**Setting the lattice parameter b of Ta3NbC3 (R3m) through the share of Ta replaced by W**

For Ta3NbC3 (R3m), the aim is to find the share of Ta replaced by W at which the lattice parameter b becomes 3.0732 Å, within 0.0050 Å. This was done with PET-OMat-S, using UPET. Keep in mind that we can run it at 0, 16.7, 66.7, 83.3 and 100 %, and at no other setting.

Starting at 66.7 %, the result was 3.0921 Å.

This is above the target, but a single run doesn't show which way to move. A second run at 83.3 % gave 3.0702 Å. This result is close enough to 3.0732 Å, so no further runs are needed. The search took two runs in total.